For Ba2CaTi3O9 (Cmmm), we look for the shear strain between [001] and [100] that gives a minimum direct gap of 3.34 eV, accepting a deviation of 0.01 eV. The runs are done with the unnamed plane-wave code at the HSE06+D3(BJ)-ATM level. All structures come from a preceding relaxation carried out with PBEsol. Each run must use one of the settings 0, +1.2, +2.4 and +3.6 %. Other settings are not available.

At +3.6 %, the first calculation gives 3.28 eV.

The first run used a setting at one end of the available range, and its result came out too low. Only settings on one side are left to try, so the next run uses +2.4 %. It gives 3.34 eV.

The result is within the tolerance, which completes the search. In total we made two runs.